Finding the biaxial strain in the (001) plane that gives GaN (zinc blende) a chosen strain normal to the plane

Our question concerns GaN (zinc blende): which biaxial strain in the (001) plane yields a strain normal to the plane of 1.1 % within 0.3 %? We proceed by running PBEsol calculations in the unnamed code. Calculations are available only at -2.4, -1.2, +1.2 and +2.4 %, so the answer has to be one of these settings.

At +1.2 %, the starting point, the result is -1.3 %. With the value too low, the relevant fact is that a crystal that is stretched in a plane usually gets thinner across it. Accordingly the next run uses -2.4 %, giving 2.5 %. A straight line through the last two runs reaches the target at about -1.1 %. The nearest available setting is -1.2 %, which gives 1.3 %. We have thus reached 1.1 % within the tolerance, and the search finishes here.